### Searching among crystals of space group R3c for a chosen band gap

We go through 13 crystals of space group R3c one at a time, computing the band gap with HSEsol in VASP, until one lands within 0.20 eV of 3.25 eV. Before these calculations, another method, PBEsol, relaxes the crystal structures.

Each candidate comes with a known mean atomic mass, as follows:

| candidate | mean atomic mass (u) |
|---|---|
| ScAlO3 | 23.99 |
| YScO3 | 36.37 |
| GaInS3 | 56.14 |
| GaInO3 | 46.51 |
| LiTaO3 | 47.18 |
| LuGaO3 | 58.54 |
| RuBiO3 | 71.61 |
| AlInS3 | 47.60 |
| ScBiO3 | 60.39 |
| AlGaO3 | 28.94 |
| ScInO3 | 41.55 |
| BiFeO3 | 62.56 |
| AlBiO3 | 56.79 |

Among crystals of space group R3c, a higher mean atomic mass mostly goes with a smaller band gap, according to earlier results. The search uses this to pick candidates.

Starting candidate AlBiO3. Result: 4.09 eV.

Too high. We pick BiFeO3 with a higher mean atomic mass of 62.56 u and obtain 3.11 eV.

This crystal fits 3.25 eV, so the search closes after two runs.